The task is to find the biaxial strain in the (001) plane at which the minimum direct gap of NaAs3H2O9 (P-1) reaches 3.415 eV, to within 0.007 eV. Calculations with r2SCAN+rVV10 in VASP are used to answer it. Relaxed structures from PBEsol served as the starting point for these calculations. Only the settings -1, -0.5, 0, +0.5 and +1 % are available for calculation.

The first run, at +0.5 %, gives 3.328 eV. That is too low. To establish the direction, a second run at +1 % was made, giving 3.287 eV.

The last two runs, joined by a straight line, point to about −0.56 %. The run at −0.5 %, the nearest available, gives 3.398 eV. The change was in the right direction but insufficient, so we went on to −1 %, which gives 3.434 eV. No available setting is acceptable. The results for −1 % and −0.5 %, adjacent in the range, lie either side of the target of 3.415 eV but both outside tolerance. −0.5 % gives the nearer value, 3.398 eV, and linear interpolation suggests about −0.74 %.